Out of 11 sheets that contain gallium, I want one whose minimum direct gap comes to 0.87 eV within 0.07 eV. The calculations use PBE+D3(BJ) in VASP, and I do them for one candidate at a time.

For each candidate, the mean nearest-neighbour distance is known from earlier calculations:

```
candidate                     form  mean nearest-neighbour distance (Å)
Al2GaInSe6                2 layers                               2.4396
Ga2BiSbTe6            single layer                               2.7004
Ga4N3Cl3              single layer                               1.9693
GaTlS2                single layer                               2.4838
GaInTe2                   2 layers                               2.6523
AlGaO3                single layer                               1.8323
Ga2Sb4Te3Se6          single layer                               2.6697
AlGaCl6                   2 layers                               2.3391
GaTe          parallel, Te over Ga                               2.5611
GaIn3Se3S             single layer                               2.5398
GaBiCS                single layer                               2.1398
```

Earlier results for sheets that contain gallium show that those with a larger mean nearest-neighbour distance mostly have a smaller minimum direct gap. This relation guides the choice among the candidates.

The first candidate is Ga2BiSbTe6, with a minimum direct gap of 0.50 eV.

That is too low, so the next candidate should have a smaller mean nearest-neighbour distance. I chose GaIn3Se3S, whose mean nearest-neighbour distance is 2.5398 Å. It gives 1.76 eV.

Linear estimate from the last two results: a mean nearest-neighbour distance of about 2.6532 Å. Nearest remaining candidate: GaInTe2, with 2.6523 Å. Result: 0.91 eV.

That matches the target of 0.87 eV, and the search ends after three runs.